Among 11 crystals that contain sulfur, we look for a transverse speed of sound of 1.833 km/s within 0.040 km/s. Candidates are run one after another with MACE-MPA-0 in MACE.

Known values of the mean nearest-neighbour distance, taken from earlier calculations, are given for all candidates in the table.

```
candidate	structure	mean nearest-neighbour distance (Å)
Sn4Te2SeS	P2/m	3.034
GePb2Se2S	Immm	2.900
Lu4S3O3	Pm	2.293
MgPb2Se2S	Immm	2.835
ZrHfSi2S8	I-4m2	2.213
MgZnCd2S2O2	Amm2	2.152
ZnS	rock salt	2.546
Nb2S5	I4/mmm	2.352
EuTlSeS	R3m	2.993
K2Y2SO3	Pm	2.484
MnCoS2	R-3m	2.425
```

Guiding the search is a trend seen earlier in crystals that contain sulfur, whose members with a larger mean nearest-neighbour distance mostly show a lower transverse speed of sound.

1. First up is MgPb2Se2S: 1.879 km/s.
2. With the result too high, we turn to GePb2Se2S, which has a larger mean nearest-neighbour distance (2.900 Å). Result: 1.854 km/s.

After two runs, GePb2Se2S gives 1.854 km/s, which meets the target of 1.833 km/s.